This section determines the share of Zr replaced by Hf at which Zr2Si2SeS (P4mm) attains a density of 8.560 g/cm³, with a tolerance of 0.100 g/cm³. All runs use PBEsol in GPAW. Calculations can be run only at the settings 0, 25, 50, 75 and 100 %.

Starting at 25 %, we obtain 6.316 g/cm³. The first result is too low. A second run at 0 % is needed to see the trend, and it gives 5.590 g/cm³. The value moved away from the target. We therefore turn to 50 %, on the other side, which yields 7.045 g/cm³. The target is still ahead. The next setting, 75 %, gives 7.782 g/cm³. A further step in the same direction is needed. The run at 100 % gives 8.532 g/cm³. This lies within the tolerance. The search ends here.